We want the thickness of a film with (110) faces at which MnRhSb (half-Heusler) has a work function of 4.384 eV, with a tolerance of 0.007 eV. Each run is an r2SCAN calculation in VASP 6.6.1. Only the following settings can be used in a run: 4.2, 6.4, 8.5 and 10.6 Å.

Starting at 8.5 Å, the calculation gives 4.405 eV. Too high. A single run does not say which way to change the setting, so the next run is at 4.2 Å. It gives 4.259 eV. Between 4.2 Å and 8.5 Å the result passes the target. The run at 6.4 Å, inside this range, gives 4.388 eV. The value is close enough to the target of 4.384 eV, so no further run is needed.

The runs described in this section appear in the table below, in the order in which they were carried out.

| thickness (Å) | work function (eV) |
|---|---|
| 8.5 | 4.405 |
| 4.2 | 4.259 |
| 6.4 | 4.388 |